## Finding the pressure that gives H5C9SClO (P-1) the wanted minimum direct gap

At which pressure does the minimum direct gap of H5C9SClO (P-1) reach 1.573 eV, within 0.006 eV? We answer this with calculations using TASK in VASP 6.6.1. Before these calculations, the crystal structures had been relaxed with a different method, HSE06+D3. One practical point before we go on: calculations can be done only at 0, 0.5, 1 and 2 GPa.

We start at 0 GPa and get 1.646 eV.

Here is what we know so far: the first run used the end of the range, and its value is too high. The remaining settings all lie on one side of it. Trying 0.5 GPa next, we get 1.608 eV.

A straight line through the last two runs reaches the target at about 0.96 GPa. The nearest setting available is 1 GPa, and it gives 1.574 eV.

This result is within the tolerance, and we are done after three runs.